The question is which biaxial strain in the (001) plane brings the density of TiTa2Al9 (Fmmm) to 5.618 g/cm³, within 0.007 g/cm³. Runs with PET-OMat-S in UPET are used to find it. The calculations are available only at the following settings: 0, +0.5, +1 and +1.5 %.

The first run, at 0 %, gives 5.664 g/cm³. The last result was too high. The correction follows from the fact that stretching a crystal usually lowers its density. The next run was made at +1 %. This gave 5.572 g/cm³. A linear estimate from the last two results points to about +0.50 %. The run at +0.5 %, the closest available setting, gives 5.618 g/cm³. This result lies within the tolerance, so the search ends here.